The pressure at which H5C7 (P2_1) reaches a given mean nearest-neighbour distance

For H5C7 (P2_1), which pressure gives a mean nearest-neighbour distance of 1.1583 Å, within 0.0004 Å? Each run is an optB88-vdW calculation in SIESTA. Runs can be made only at 0, 1.5, 3 and 6 GPa. Settings in between cannot be run.

First run: 1.5 GPa, giving 1.1642 Å. Because pressure usually brings the atoms closer together and the current value is too high, the next setting to try is 3 GPa. This yields 1.1621 Å.

From the last two runs, a straight line puts the target at about 5.7 GPa. At 6 GPa the value is 1.1584 Å. The target was 1.1583 Å. This result is within the tolerance, so the search ends.